# Screening of crystals that contain gallium with respect to mean nearest-neighbour distance

Which of 9 crystals that contain gallium has a mean nearest-neighbour distance of 1.7574 Å, within 0.0300 Å, was determined by calculating the mean nearest-neighbour distance of the candidates one by one with PET-MAD-S 1.6 in UPET.

The mean atomic mass of each candidate, which is already known, is listed in the following table.

| candidate | mean atomic mass (u) |
|---|---|
| AlGaO3 (P2_1) | 29 |
| Sc2Ga3InN6 (Amm2) | 41 |
| AlGa4BN6 (P3m1) | 33 |
| BaGaGeH (P3m1) | 70 |
| Al2GaBSb4 (P3m1) | 78 |
| Ga3InSb2As2 (P3m1) | 90 |
| AlGa3In2As6 (P3m1) | 76 |
| BaGaGeF (P4/nmm) | 75 |
| Al2Ga2InSb5 (R3m) | 92 |

Candidates were selected with the help of earlier results for crystals that contain gallium, which show that a higher mean atomic mass mostly coincides with a larger mean nearest-neighbour distance.

1. The search was started with Al2Ga2InSb5, giving 2.6795 Å.
2. Since the value exceeded the target, AlGaO3, with a lower mean atomic mass of 29 u, was calculated next, yielding 1.7409 Å.

This crystal is therefore the one that was sought, and the search was ended.